Targeting a specified strain normal to the plane in CuAgCl2 (P3m1) through control of biaxial strain in the (0001) plane

Calculations with PET-OMat-S, performed in UPET 0.3.1, are used to determine the biaxial strain in the (0001) plane at which the strain normal to the plane of CuAgCl2 (P3m1) equals 2.348 % to within 0.200 %. Calculations are available only at the following settings: -2.4, -1.2, +1.2 and +2.4 %.

The first run, at -1.2 %, gives 1.168 %. The result up to this point is too low. Given that a crystal that is stretched in a plane usually gets thinner across it, the setting -2.4 % is examined next. It gives 2.364 %. The result lies within the tolerance, so the search is concluded. Interpolating between the calculated points, the setting for exactly 2.348 % is estimated at about -2.38 %.